In this example we have 10 crystals of three elements and want to find one whose band gap is 2.741 eV, within 0.100 eV. The band gap is calculated for one candidate at a time, using RPBE in SIESTA. For these calculations we started from crystal structures that had been relaxed with PBEsol.

To guide the search, we use the mean atomic mass, which is already known for every candidate and is listed in the following table.

<table>
<tr><th>candidate</th><th>mean atomic mass (u)</th></tr>
<tr><td>ZnCdO2 (P3m1)</td><td>52.45</td></tr>
<tr><td>Co3Cu3Sn2 (Amm2)</td><td>75.61</td></tr>
<tr><td>MnFe2Ni9 (P4/mmm)</td><td>57.91</td></tr>
<tr><td>CuAg5Sn2 (Pm)</td><td>105.04</td></tr>
<tr><td>KCrO2 (C2/m)</td><td>30.77</td></tr>
<tr><td>YAlO3 (R-3c)</td><td>32.78</td></tr>
<tr><td>ZnAl2S4 (spinel)</td><td>35.37</td></tr>
<tr><td>Zr2CrN (P6_3/mmc)</td><td>62.11</td></tr>
<tr><td>NaMoO2 (R-3m)</td><td>37.73</td></tr>
<tr><td>Li8SeO3 (Pm-3m)</td><td>15.21</td></tr>
</table>

To choose among the candidates, we rely on earlier results for crystals of three elements. In those, a higher mean atomic mass has mostly been accompanied by a smaller band gap.

1. Our first choice is ZnCdO2. Its band gap turns out to be 0.190 eV.
2. This is too low, so we next try a crystal with a lower mean atomic mass: Li8SeO3, whose mean atomic mass is 15.21 u. It gives 2.706 eV.

Since this result falls within the tolerance, we have found the crystal that matches 2.741 eV, after two runs.